Using r2SCAN in VASP 6.6.1, I searched for the biaxial strain in the (001) plane that gives IrRe3 (I4/mmm) a mean nearest-neighbour distance of 2.683 Å, within 0.003 Å. I could only run the calculations at -2, -1, 0, +1 and +2 %.

My first run is at 0 % and yields 2.740 Å. The value so far is too high. Since stretching a crystal usually moves its atoms apart, I moved to −2 %, which gave 2.685 Å. That is close enough to the target of 2.683 Å, and the search ends here.